Among 11 crystals of three elements, we look for one with a density of 7.64 g/cm³, within 0.20 g/cm³. Each candidate is calculated in turn with PBE in the unnamed code.

The mean atomic mass of each candidate is already known and listed below.

| candidate | mean atomic mass (u) |
|---|---|
| HfTiSi2 (Pmc2_1) | 71 |
| ZrPdSn (half-Heusler) | 105 |
| Pt4SiGe5 (Imm2) | 117 |
| GaInN2 (P4/nmm) | 53 |
| Te2SO9 (Cmmm) | 36 |
| SiGe5P8 (Pm) | 46 |
| CoBiO3 (P4mm) | 63 |
| Zn6SnSe7 (I4/mmm) | 76 |
| ZrNb2N3 (I4/mmm) | 53 |
| FeCoPd2 (Pmmm) | 82 |
| LiCuS (half-Heusler) | 34 |

For crystals of three elements, previous calculations show a trend: the mean atomic mass and the density mostly rise together. A higher mean atomic mass therefore suggests a higher density.

First comes CoBiO3, whose density is 8.85 g/cm³. Too high. The next candidate should have a lower mean atomic mass, so we take SiGe5P8 (46 u). Its result is 3.25 g/cm³. Since the value falls short of the target, GaInN2 follows, with a higher mean atomic mass of 53 u. It yields 7.65 g/cm³. This crystal is therefore the one sought, and the search ends after three runs.